Search among 12 films with (11-20) faces for a surface energy of 1.10 J/m², within 0.04 J/m². Each surface energy is calculated separately, with r2SCAN in the unnamed code.

We start from known values. Earlier calculations give the following mean nearest-neighbour distance for the candidates:

| candidate | crystal structure | film | mean nearest-neighbour distance (Å) |
|---|---|---|---|
| CuScO2(11-20) | R-3m | 9.6 Å | 1.8720 |
| GaAlP2(11-20) | P3m1 | 9.6 Å | 2.3316 |
| Si2GeC(11-20) | P3m1 | 3.5 Å | 1.9148 |
| InCuO2(11-20) | R-3m | 8.4 Å | 1.8972 |
| Cd5SeS4(11-20) | R3m | 6.2 Å | 2.4990 |
| ScZnAlO4(11-20) | R3m | 4.8 Å | 1.8662 |
| Si6GeC(11-20) | R3m | 3.7 Å | 2.0980 |
| HfMoN2(11-20) | P-6m2 | 5.9 Å | 2.0630 |
| K2ZnCdBi2(11-20) | P-6m2 | 9.6 Å | 2.9556 |
| ZnCdO2(11-20) | P3m1 | 6.7 Å | 1.9638 |
| GaBSb2(11-20) | R3m | 6.0 Å | 2.2396 |
| WMoN2(11-20) | P3m1 | 5.9 Å | 1.9621 |

The choice rests on earlier results for films with (11-20) faces. In these, the surface energy mostly falls as the mean nearest-neighbour distance rises.

For Si2GeC(11-20), the first candidate, the calculation gives 0.41 J/m². Since the result is too low, the next candidate has a smaller mean nearest-neighbour distance. This is ScZnAlO4(11-20), with 1.8662 Å. Its result: 1.50 J/m². The last result is too high. So a crystal with a larger mean nearest-neighbour distance is next: InCuO2(11-20), with 1.8972 Å. It gives 1.09 J/m². The tolerance is met, so this is the crystal we wanted.